For SiC (zinc blende), which volume per atom brings the pressure to −3.6 GPa? We accept a result within 1.0 GPa. Calculations are done with BLYP, using the unnamed code. The setting is limited to a fixed set. It can take 9.725, 10.346, 10.553, 10.76 and 10.967 Å³, and nothing in between.

Starting at 10.553 Å³ gives 3.5 GPa. So far the value is too high. Physics helps here: a smaller volume means a higher pressure. The next run therefore uses 10.76 Å³ and gives −0.5 GPa. Draw a straight line through the last two points. It hits the target near 10.92 Å³. The next run is at 10.967 Å³ and gives −4.1 GPa. The result lies within the tolerance, so the search is over.

Below are all the runs from above. They appear in the order in which they were made.

| volume per atom (Å³) | pressure (GPa) |
|---|---|
| 10.553 | 3.5 |
| 10.76 | −0.5 |
| 10.967 | −4.1 |